Calculations with PBEsol in SIESTA locate the biaxial strain in the (001) plane at which the density of TaNbO5 (Pmn2_1) comes to 6.29 g/cm³, accepting a deviation of 0.02 g/cm³. We compute this quantity only at -3, -1.5, 0, +1.5 and +3 %.

The search begins at 0 %, which yields 6.07 g/cm³.

With the current value too low, we turn to -1.5 %, because stretching a crystal usually lowers its density. This run yields 6.17 g/cm³.

A linear estimate from the last two runs puts the target near -3.3 %, so we run at -3 %, the closest available setting, and obtain 6.28 g/cm³.

With this value inside the tolerance around the target of 6.29 g/cm³, the search concludes.